Using LAMMPS with MEAM, we search for the shear strain between [110] and [001] that brings the mean nearest-neighbour distance of NiPt3 (Cu3Au type) to 2.645 Å within 0.003 Å. The accessible settings are restricted to 0, +2.25, +4.5 and +6.75 %.

We start at 0 % and obtain 2.710 Å.

The first run used a setting at one end of the available range and gave a value above the target, so only settings on one side remain. The next run, at +2.25 %, gives 2.689 Å.

Linear estimation from the two latest runs gives about +7.0 %. The nearest available setting is +6.75 %, which returns 2.646 Å.

This value falls inside the tolerance, which concludes the search.

The runs, in the order carried out, are collected in the following table.

```
strain (%)  mean nearest-neighbour distance (Å)
0                                         2.710
2.25                                      2.689
6.75                                      2.646
```